We want the volume per atom of La4N2O3 (P-6m2) to come to 17.82 Å³, within 0.03 Å³, and ask which pressure achieves this. The answer comes from PBE calculations in VASP. We can carry out runs at 0, 1.5, 3 and 4.5 GPa and at no other settings.

We begin at 0 GPa and obtain 18.31 Å³. So far the value is too high. Physics gives a clear hint here: pressure lowers the volume per atom. Following that hint, we move to 1.5 GPa and obtain 18.06 Å³. A linear estimate from the last two runs puts the target near 2.9 GPa. The nearest setting we can use is 3 GPa, and it gives 17.83 Å³. That is close enough to the target of 17.82 Å³, so we stop.